Locating the strain along [1-100] under uniaxial stress that yields a desired band gap for MoAsF (R3m)

We determine the strain along [1-100] under uniaxial stress at which MoAsF (R3m) attains a band gap of 0.98 eV to within 0.01 eV, using PBE+D3(BJ) in GPAW 26.7.0. Calculations are available only at 0, +0.75, +1.5 and +2.25 %.

Starting from +1.5 %, the calculation gives 1.01 eV.

This is too high, and one run does not show which direction lowers it. A second run at 0 % gives 1.07 eV.

Linear estimation from the two latest runs gives about +2.25 %. The nearest available setting is +2.25 %, which returns 0.98 eV.

This value falls inside the tolerance, which concludes the search.